# Finding the pressure that gives Ga (Cmce) a target volume per atom

The aim of this search is to find the pressure at which the volume per atom of Ga (Cmce) reaches 19.54 Å³, within 0.10 Å³. Each run is a PET-OMat-S calculation in UPET. No run can be made at settings other than 0, 2, 4 and 8 GPa.

The first run, at 0 GPa, gives 20.27 Å³. The current result is too high. Since pressure lowers the volume per atom, the next setting is chosen on the side that corrects this, which is 4 GPa. It gives 18.89 Å³. A linear estimate from the last two results places the target near 2.1 GPa. The next run is therefore at 2 GPa, the closest setting available, and it gives 19.49 Å³. The search is complete after three runs, because this value is within the tolerance.

Each run mentioned above is summarised in the table that follows, in the order it was made.

```
pressure (GPa)  volume per atom (Å³)
0                              20.27
4                              18.89
2                              19.49
```